**Value of the pressure for a chosen volume per atom in PbO2 (rutile)**

Which pressure gives PbO2 (rutile) a volume per atom of 14.43 Å³, within 0.03 Å³? Runs with WC in SIESTA 5.4.2 settle the question. Calculations are available only at the following settings: 0, 1.5, 3 and 6 GPa.

A first run is made at 0 GPa. It gives 14.79 Å³. The result is too high, and because pressure lowers the volume per atom, the next setting is 3 GPa. It yields 14.44 Å³. The result meets the target of 14.43 Å³ within the tolerance, so no further run is needed. The search took two runs.